Screening crystals that contain beryllium for a target band gap

The search covers 9 crystals that contain beryllium, with the goal of a band gap of 4.6 eV within 0.1 eV. One candidate at a time is calculated with mBJ, run in VASP 6.6.1. The crystal structures used here had been relaxed beforehand with r2SCAN. Each candidate's mean atomic mass, which is already available, is given in the table below.

| candidate | structure | mean atomic mass (u) |
|---|---|---|
| ZnBeO2 | I-42d | 27 |
| Zn3BeSeS3 | R3m | 48 |
| BeGeAs2 | I-42d | 58 |
| ZnBeS2 | I-42d | 35 |
| Zn3BeTe4 | P-43m | 89 |
| ZnBeSe2 | I-42d | 58 |
| BePbS2 | P3m1 | 70 |
| Zn2BeSeS2 | I-4m2 | 47 |
| BeCd3SeS3 | R3m | 65 |

Previous work on crystals that contain beryllium indicates that a higher mean atomic mass usually accompanies a smaller band gap. This relation helps decide which candidate to try next.

Starting with Zn3BeTe4, we obtain 2.7 eV. To raise the value toward the target, we move to a lower mean atomic mass with BeGeAs2, whose mean atomic mass is 58 u. Its result is 1.3 eV. The result for BeGeAs2 moved away from the target, contrary to the rule of thumb, so the mean atomic mass is evidently not all that counts. The search continues. Since the last result is too low, ZnBeO2 is chosen next for its lower mean atomic mass of 27 u. The calculation gives 4.6 eV. This crystal meets the requirement, and the search is complete after three runs.